Finding the strain along [001] under uniaxial stress at which FeMo2 (Fmmm) reaches a given mean nearest-neighbour distance

In this exercise we look for the strain along [001] under uniaxial stress at which FeMo2 (Fmmm) has a mean nearest-neighbour distance of 2.605 Å, within 0.002 Å. The calculations are done with EAM in LAMMPS. In this exercise the calculations can be carried out only at the settings 0, +1, +2 and +3 %, so the answer must be chosen from among these values.

A first calculation at +3 % yields 2.636 Å. At this stage the value is too high. It is known that stretching a crystal usually moves its atoms apart, and so the setting +2 % should bring the value closer to the target. The run gives 2.620 Å. If the last two results are joined by a straight line, the target falls at about +1.1 %. We calculate at +1 %, the available setting nearest to it, and get 2.604 Å. This falls within the tolerance, and with it the search ends after three runs in all.